Which of 10 crystals that contain tantalum has an effective hole mass of 0.486 mₑ, within 0.060 mₑ? We answer this by calculating the effective hole mass with PBE in VASP, one candidate after the other. Earlier calculations have already provided the minimum direct gap of these candidates. They are listed here.

\begin{tabular}{lrr}
\hline
candidate & structure & minimum direct gap (eV) \\
\hline
ScTaO4 & I4\_1/a & 4.03 \\
Sc3TaO7 & Cmmm & 2.69 \\
TaPb2BiO6 & Fm-3m & 1.05 \\
TaAlO4 & C2/m & 4.38 \\
TaNbH2O6 & R-3 & 2.62 \\
TaAlSi2O8 & I-4m2 & 4.24 \\
Sr2TaInN4 & C2/m & 1.08 \\
Ba2TaBiS6 & R-3 & 1.10 \\
KYTaBiO6 & P4mm & 2.24 \\
ScTaPb2S6 & C2/m & 0.73 \\
\hline
\end{tabular}

For crystals that contain tantalum, earlier results suggest that the effective hole mass is mostly larger when the minimum direct gap is larger. The choice of candidates follows this trend.

The first candidate is ScTaO4, and its effective hole mass comes out as 1.770 mₑ. The result is above the target. We move to a crystal with a smaller minimum direct gap, KYTaBiO6 at 2.24 eV, and obtain 1.570 mₑ. Too high, so we choose a smaller minimum direct gap. The next candidate is ScTaPb2S6 (0.73 eV), which gives 0.489 mₑ. This is the crystal the search was looking for.